Task: find which of 12 crystals of space group P2_1/c has a density of 3.77 g/cm³, within 0.30 g/cm³. The density is calculated for one candidate at a time with vdW-DF-C09 in SIESTA 5.4.2. For guidance, the mean atomic mass of each candidate is known and tabulated here.

```
candidate  mean atomic mass (u)
HfO2                      70.16
TiO2                      26.62
WO2                       71.95
Ag3O4                     55.37
Na2CuF4                   26.50
Ca2ZnWO6                  42.54
Ba2TaBiO6                 76.06
Na2PdF4                   32.63
Ca2TaBiO6                 56.61
Sr2TaBiO6                 66.12
Sr2ZnWO6                  52.05
ZrO2                      41.07
```

In earlier results for crystals of space group P2_1/c, mean atomic masses and densities mostly moved in the same direction: a higher mean atomic mass, a higher density. This trend guides the selection here.

The first candidate is Ca2ZnWO6. Its density comes out as 6.08 g/cm³. The result is too high. TiO2, with a lower mean atomic mass (26.62 u), follows and gives 4.62 g/cm³. The value exceeds the target. Next is Na2CuF4, which has a lower mean atomic mass (26.50 u). Result: 3.61 g/cm³. This crystal meets the target, and no further candidates need to be checked.